### Finding the strain along [100] under uniaxial stress at which V2MoO8 (Cmm2) reaches a target transverse strain

The aim is to find the strain along [100] under uniaxial stress at which V2MoO8 (Cmm2) has a transverse strain of −0.3 %, within 0.1 %. Each run is an r2SCAN calculation in VASP. Runs are possible at -1.5, -0.75, +0.75 and +1.5 % only.

A first calculation at −0.75 % yields 0.3 %. Because a crystal that is stretched in one direction usually shrinks across it, a value that is too high calls for a move toward +1.5 %. That run gives −0.6 %.

A straight line through the last two runs reaches the target at about +0.75 %. The nearest available setting is +0.75 %, which gives −0.3 %. That meets the target of −0.3 %. Search complete.